Calculations with PBE in VASP, carried out for one candidate at a time, are used to find which of 11 crystals that contain carbon has a minimum direct gap of 4.94 eV within 0.20 eV.

The table below lists the formation energy of each candidate, taken from earlier calculations.

\begin{tabular}{lr}
\hline
candidate & formation energy (eV/atom) \\
\hline
CO2 (Pna2\_1) & -0.88 \\
Cs4PbTeC (R3m) & 0.04 \\
Si5PbC6 (P31m) & 0.07 \\
SrCaC2O6 (Pmc2\_1) & -2.31 \\
SiCO4 (Cc) & -1.80 \\
SiSnCO6 (P2) & -1.60 \\
MgAl2C2 (P-3m1) & -0.12 \\
Li2CO3 (C2/m) & -1.83 \\
NbInC2 (P6\_3mc) & 0.50 \\
Cd4CCl4 (I4/mmm) & -0.28 \\
TiZnSeC (R3m) & -0.02 \\
\hline
\end{tabular}

Earlier calculations on crystals that contain carbon indicate that formation energy and minimum direct gap mostly move in opposite directions: a higher formation energy usually accompanies a smaller minimum direct gap. The candidates are chosen accordingly.

The initial calculation, for NbInC2, yields 0.98 eV. A result below the target calls for a crystal with a lower formation energy. The next candidate, SiSnCO6 (-1.60 eV/atom), gives 2.64 eV. This is too low, so a crystal with a lower formation energy is taken next: SrCaC2O6, whose formation energy is -2.31 eV/atom. It gives 4.83 eV. The result matches the target of 4.94 eV within the tolerance, so this is the crystal that was looked for.